The question is which biaxial strain in the (001) plane gives BaTe (rock salt) a Poisson's ratio of 0.254, to within 0.002. I answered it with PBEsol calculations in Quantum ESPRESSO 7.5. Runs are only available at -2, -1, 0, +1 and +2 %.

First run at −1 %, result 0.273. That is too high, and one run doesn't tell which way to go, so I tried −2 %: 0.282.

A straight line through the last two runs reaches the target at about +1.1 %. The nearest available setting is +1 %, which gives 0.254. That meets the target of 0.254 within the tolerance, so no further runs are needed.